Here we want to know what biaxial strain in its plane brings the mean nearest-neighbour distance of ZnCl2 (single layer) to 2.4120 Å, within a tolerance of 0.0010 Å. Each step is a calculation with PBEsol+U using VASP 6.6.1. You cannot pick any value you like here. Runs are possible at -0.75, 0, +0.75 and +1.5 %, and at no other settings.

To begin, a run at 0 % yields 2.4196 Å.

So far the value is too high. Since stretching a crystal usually moves its atoms apart, the next setting should lie on the side this points to, so we try -0.75 %. It gives 2.4127 Å. Here the search is complete: -0.75 % gives 2.4127 Å, which meets the target. In total, two runs were needed.